# Tuning the mean nearest-neighbour distance of Ge (diamond) by strain along [111] under uniaxial stress

At which strain along [111] under uniaxial stress does the mean nearest-neighbour distance of Ge (diamond) reach 2.449 Å, within 0.001 Å? Tersoff calculations in LAMMPS are used to find out. Runs are restricted to -1.6, -0.8, 0, +0.8 and +1.6 %, with no intermediate settings possible.

We start at +0.8 % and obtain 2.451 Å.

Because stretching a crystal usually moves its atoms apart, a value that is too high points to 0 % as the next setting. That run gives 2.449 Å. This meets the target within the tolerance, which ends the search.